At what pressure does MgSiO3 (Cmcm) reach a lattice parameter b of 9.058 Å, within 0.004 Å? To find out, I run calculations with r2SCAN in VASP 6.6.1. Runs are possible only at the following settings: 0, 1.5, 3 and 4.5 GPa.

The run at 4.5 GPa comes out at 9.010 Å.

So far the result is too low. It is known that pressure usually shortens the lattice parameters. That points to 1.5 GPa as the next setting, and it gives 9.056 Å. The target of 9.058 Å is now met within the tolerance, so the search ends after two runs.